PBE+D3 calculations in GPAW 26.7.0 are used to find the pressure at which the lattice parameter c of AlBN2 (P-6m2) equals 6.75 Å to within 0.02 Å. Runs are available at 0, 0.5, 1, 1.5 and 2 GPa and at no other settings.

At 0 GPa, the starting point, the calculation yields 6.97 Å. The value obtained so far is too high. Since pressure usually shortens the lattice parameters, the next run uses 0.5 GPa, which gives 6.82 Å. The result moved the right way but is still short of the target, so we go on to 1 GPa, which gives 6.70 Å. Since 0.5 GPa and 1 GPa are neighbours among the available settings and the target of 6.75 Å lies between their results, there is nothing further to try. Neither result is within the tolerance. The nearer one belongs to 1 GPa, at 6.70 Å. Interpolating linearly between them, the target would be met at roughly 0.79 GPa.